A search was made for the pressure at which the volume per atom of ReMo3S8 (P-6m2) equals 17.01 Å³ to within 0.03 Å³, using PBE+D3(BJ) as implemented in GPAW 26.7.0. Calculations are available only at 0, 0.5, 1 and 1.5 GPa, so the search is confined to these settings.

At 1 GPa, the initial run yields 16.81 Å³.
It is known that pressure lowers the volume per atom. As the result so far was too low, the search continued with 0.5 GPa, yielding 16.96 Å³.
The last step went in the right direction but not far enough, so the next calculation is made further on, at 0 GPa. It gives 17.11 Å³.
The search ended without a suitable setting. The target of 17.01 Å³ lies between the results for the neighbouring settings 0 GPa and 0.5 GPa, but neither comes within the tolerance. The closer of the two is 0.5 GPa, with 16.96 Å³, and a straight line between the two results reaches the target at about 0.33 GPa.